Which thickness of a film with (001) faces gives IrRu (Pmmn) the required density of states near the Fermi level

The task is to find the thickness of a film with (001) faces at which the density of states near the Fermi level of IrRu (Pmmn) reaches 1.418 states/eV per atom, within 0.040 states/eV per atom. rev-vdW-DF2 calculations in CP2K provide the answer. These calculations use structures previously relaxed with PBE. The available runs cover 4.7, 9.5, 14.2 and 19 Å and no settings in between.

Starting at 4.7 Å, the result is 2.072 states/eV per atom. The search opens at the extreme end of the range, and the result there is too high. That leaves settings on one side only. We run 14.2 Å next and obtain 1.225 states/eV per atom. The runs at 4.7 Å and 14.2 Å enclose the target. A run at 9.5 Å, between the two, yields 1.409 states/eV per atom. This lies within the tolerance around the target of 1.418 states/eV per atom, so the search stops after three runs.